To find the biaxial strain in the (001) plane giving Al2Cu (I4/mmm) a density of 4.44 g/cm³ (tolerance 0.01 g/cm³), a series of MACE-MPA-0 calculations was run in MACE 0.3.16. Only the settings -1.2, 0, +1.2 and +2.4 % can be run.

The search starts at +2.4 %, with a result of 4.35 g/cm³.

The current result is too low. Since stretching a crystal usually lowers its density, the next run uses +1.2 %, on the side this indicates. It gives 4.40 g/cm³.

A straight line through the last two runs reaches the target at about +0.2 %. The nearest available setting is 0 %, which gives 4.46 g/cm³.

Of the available settings, 0 % and +1.2 % are neighbours whose results lie on either side of the target of 4.44 g/cm³, both outside the tolerance. 0 % gives the closest value, 4.46 g/cm³. The target would be reached at about +0.4 % on a straight line between the two results.